### Search among boron-doped crystals that contain nitrogen for a given change in volume per atom

Calculations with PBEsol in VASP were made for one candidate after another, to find among 10 boron-doped crystals that contain nitrogen one with a change in volume per atom of 1.154 % within 0.100 %. Before the search, the distance to the site's neighbours of each candidate was known from earlier calculations. The values were these.

```
candidate  crystal structure                     defect  mean distance to neighbours (Å)
Si2GeN4                   Pm  B-doped, cell of 28 atoms                           1.6137
HfTi2CN2              I4/mmm  B-doped, cell of 30 atoms                           2.2161
Si2N2O                Cmc2_1  B-doped, cell of 30 atoms                           1.5542
Hf4CN2                 I-4m2  B-doped, cell of 35 atoms                           2.3082
WN                  wurtzite  B-doped, cell of 36 atoms                           2.3674
Hf2Ti2CN3             P4/mmm  B-doped, cell of 32 atoms                           2.2227
Sr2SiCN4                C2/m  B-doped, cell of 32 atoms                           1.3425
Ti2Mo2CN               I-4m2  B-doped, cell of 30 atoms                           2.1433
Zr4C3N                  R-3m  B-doped, cell of 32 atoms                           2.3598
CsCSN                   Pnma  B-doped, cell of 32 atoms                           1.3164
```

Earlier results for boron-doped crystals that contain nitrogen had shown that those with a larger distance to the site's neighbours mostly had a larger change in volume per atom. This guided the choice of candidates.

Calculation began with B-doped HfTi2CN2, whose change in volume per atom came out at 0.748 %. The value lay below the target. B-doped Hf4CN2, with a larger distance to the site's neighbours of 2.3082 Å, was calculated next and gave 1.138 %. The result matched the target of 1.154 % within the tolerance, so this crystal was the one sought.